Biaxial strain in the (001) plane as a control parameter for the density of Ge8Te5Se3 (Cm)

The aim here is to find the biaxial strain in the (001) plane at which the density of Ge8Te5Se3 (Cm) equals 5.63 g/cm³ to within 0.01 g/cm³. The calculations use r2SCAN as implemented in VASP 6.6.1. Calculations are available only at -1.5, 0, +1.5 and +3 %.

A first calculation at -1.5 % yields 5.83 g/cm³. So far the value is too high. It is known that stretching a crystal usually lowers its density. The next run accordingly used 0 % and obtained 5.74 g/cm³. A straight line through the last two runs reaches the target at about +1.8 %. The nearest available setting is +1.5 %, which gives 5.63 g/cm³. This lies within the tolerance, and the search ends after three runs.